Finding a crystal with a given minimum direct gap among crystals that contain aluminium

The question is which of 10 crystals that contain aluminium has a minimum direct gap of 0.7 eV, within 0.1 eV. The minimum direct gap is calculated for one candidate at a time, with HSEsol in the unnamed code. All structures had already been relaxed with rVV10. This is a different method from the one used for the values.

We know the mean atomic mass of each candidate in advance. The table shows these values.

```
candidate   structure  mean atomic mass (u)
Al2B2PN3        P-6m2                  18.6
AlB2P3           Amm2                  23.6
AlBN2            P3m1                  16.5
AlB2N3           C2/m                  15.1
AlGe2SbTe5       P3m1                 103.6
AlBN2              Cm                  16.5
Al2Ge2O5        P-3m1                  31.0
AlB2As3          Amm2                  45.6
AlB2N3           Amm2                  15.1
AlB5N6          P-6m2                  13.8
```

Among crystals that contain aluminium, a higher mean atomic mass mostly goes with a smaller minimum direct gap. Earlier results show this. We use it to choose the next candidate.

The first crystal tried is AlB2As3. The result is 1.3 eV. The result is too high. The search moves to a higher mean atomic mass. The next candidate is AlGe2SbTe5, at 103.6 u. It yields 0.7 eV. This is within the tolerance of the target. This crystal is the one we were looking for.